## Searching films that contain cadmium for a chosen work function

We search among 10 films that contain cadmium for one with a work function of 3.96 eV within 0.03 eV, computing one candidate after the other with LDA in SIESTA 5.4.2. Earlier calculations supply the mean nearest-neighbour distance for all candidates. We list them in the table below.

| candidate | crystal structure | film | mean nearest-neighbour distance (Å) |
|---|---|---|---|
| Tl3Cd2(0001) | – | 14 Å, Cd at the surface | 3.1724 |
| ZnCdPt2(110) | P4/mmm | 8.2 Å | 2.6163 |
| CdS(110) | rock salt | 9.5 Å | 2.5984 |
| Cd2NF(11-20) | R-3m | 6.9 Å | 2.2415 |
| Nb2Zn3Cd3(111) | – | 9 Å, Cd at the surface | 2.6676 |
| CdCoIrSi(110) | P4mm | 4.0 Å | 2.3714 |
| Mg2Al3CdCu2(001) | – | 14 Å, Cd at the surface | 2.5400 |
| MgCdAg2(110) | Heusler | 9.3 Å | 2.8015 |
| CdSnAs2(11-20) | R-3m | 6.0 Å | 2.6834 |
| LiCdFe2As2(100) | – | 8 Å, Cd at the surface | 2.4317 |

We let earlier results guide the choice: for films that contain cadmium, the work function is mostly smaller where the mean nearest-neighbour distance is larger.

First we compute Cd2NF(11-20) and find a work function of 4.60 eV. The value lies above the target, so the next candidate has a larger mean nearest-neighbour distance: MgCdAg2(110) at 2.8015 Å, giving 4.27 eV. We need a larger mean nearest-neighbour distance and take Tl3Cd2(0001), with 3.1724 Å. It returns 3.94 eV. With this the target 3.96 eV is reached, and this crystal is our answer. The search uses three runs.